## Matching a target defect formation energy among point defects in crystals that contain oxygen

Among 14 point defects in crystals that contain oxygen, which one comes to a defect formation energy of 4.8 eV, within 0.6 eV? To find out, PET-OMat-S calculations are run in UPET, one crystal at a time.

For each candidate, the outward shift of the neighbours is already available from earlier work. The table lists them.

\begin{tabular}{lrrr}
\hline
candidate & crystal structure & defect & mean outward shift of neighbours (Å) \\
\hline
Ta2O5 & C2/c & O vacancy (site 3 of 3), cell of 27 atoms & -0.025 \\
HfSiO4 & I4\_1/amd & Hf vacancy, cell of 35 atoms & 0.144 \\
MgZnGe2O6 & Pmc2\_1 & Zn vacancy, cell of 39 atoms & 0.119 \\
LiNbO3 & R-3 & Nb-on-Li antisite, cell of 40 atoms & -0.083 \\
MgAlGaO4 & Imma & Al vacancy, cell of 27 atoms & 0.257 \\
BaTi2As2O & P4/mmm & Ti-on-As antisite, cell of 24 atoms & -0.042 \\
ZnAlInO4 & R3m & In-on-Al antisite, cell of 49 atoms & 0.213 \\
CdO & rock salt & O vacancy, cell of 31 atoms & -0.002 \\
LuBi2ClO4 & P4/mmm & Cl vacancy, cell of 31 atoms & 0.005 \\
CaMgO4 & P2\_1/c & Ca vacancy, cell of 23 atoms & 0.254 \\
ZrO2 & P2\_1/c & Zr vacancy, cell of 23 atoms & 0.143 \\
ScZnAlO4 & R3m & Al vacancy, cell of 27 atoms & 0.274 \\
Al2CuO4 & Imma & Cu-on-Al antisite (6-fold site), cell of 28 atoms & 0.121 \\
NaO & P-62m & O vacancy (site 1 of 2), cell of 35 atoms & -0.096 \\
\hline
\end{tabular}

For point defects in crystals that contain oxygen, earlier results suggest that outward shift of the neighbours and defect formation energy rise together: a larger outward shift of the neighbours usually means a higher defect formation energy. This is how the candidates are chosen.

We start with the Al vacancy in ScZnAlO4. Its defect formation energy comes out as 11.2 eV. That is above the target, so the next candidate has a smaller outward shift of the neighbours: the Cu-on-Al antisite in Al2CuO4, at 0.121 Å. It gives 6.5 eV. Above the target. Next is the Zn vacancy in MgZnGe2O6, with an outward shift of the neighbours of 0.119 Å, which is smaller. The calculation gives 5.2 eV. Since this lies within the tolerance, the search ends with this crystal.